The target is a band gap of 3.7 eV, with a tolerance of 0.1 eV. We compute candidates from 16 crystals that contain oxygen one after the other, using r2SCAN in GPAW.

Before the search starts, we list the formation energy of each candidate from earlier calculations.

| candidate | formation energy (eV/atom) |
|---|---|
| AlInCd2O5 (P6_3/mmc) | -1.619 |
| HfSi2SnO8 (Imm2) | -2.653 |
| Ti4Pb2ClO9F (Cm) | -2.802 |
| NbRuO4 (Cmmm) | -2.037 |
| ZrHf2GeO8 (Cmmm) | -3.202 |
| WSi2GeO8 (Pmmm) | -2.198 |
| Ag2SO4 (Fddd) | -0.959 |
| Ca2GeO4 (Pbam) | -2.662 |
| BaSrTi2O6 (Fm-3m) | -3.392 |
| WGeO5 (I4mm) | -1.843 |
| Ca2CuCl2O2 (I4/mmm) | -2.305 |
| KNb2CuO6 (R32) | -2.380 |
| TaPb2BiO6 (Fm-3m) | -1.750 |
| Ta2O5 (C2/m) | -2.926 |
| CaRuO3 (I4/mcm) | -2.016 |
| HfSiGe2Sn4O16 (Fmmm) | -2.130 |

Among crystals that contain oxygen, a higher formation energy has mostly gone together with a smaller band gap in earlier results, and the search makes use of this.

Candidate one is AlInCd2O5, which yields 0.7 eV.

To raise the result, we pick Ta2O5, whose formation energy is lower at -2.926 eV/atom. The calculation gives 3.6 eV.

With its value inside the tolerance around the target of 3.7 eV, this crystal completes the search after two runs.